### Screening crystals of space group P4/nmm that contain arsenic for a wanted Young's modulus

Out of 10 crystals of space group P4/nmm that contain arsenic, which one has a Young's modulus of 60 GPa, to within 3 GPa? I calculated the candidates one by one with PBEsol in VASP 6.6.1.

Here is the mean nearest-neighbour distance for each candidate, taken from earlier calculations:

```
candidate  mean nearest-neighbour distance (Å)
NaMnAs                                   2.664
NbAsO5                                   1.722
NaZnAs                                   2.727
CaZnAsF                                  2.442
YCuAs2                                   2.650
NaFeAs                                   2.526
SrPdPtAs2                                2.673
NbSiAs                                   2.594
LiBeAs                                   2.425
NaTiAs                                   2.743
```

For crystals of space group P4/nmm that contain arsenic, earlier results show that those with a larger mean nearest-neighbour distance mostly have a lower Young's modulus. That helps decide which candidate to try next. For the first calculation I took LiBeAs. The result is 91 GPa. Since the result is too high, I moved to a crystal with a larger mean nearest-neighbour distance, namely NbSiAs (2.594 Å), which gives 253 GPa. Against the trend, NbSiAs ends up further from the target. That means the mean nearest-neighbour distance does not account for everything. Since the result is too high, I moved to a crystal with a larger mean nearest-neighbour distance, namely NaTiAs (2.743 Å), which gives 51 GPa. The linear estimate from the last two results is a mean nearest-neighbour distance of roughly 2.736 Å. NaZnAs, with 2.727 Å, is the closest of those left, and its result is 60 GPa. This crystal matches the target within tolerance, which ends the search.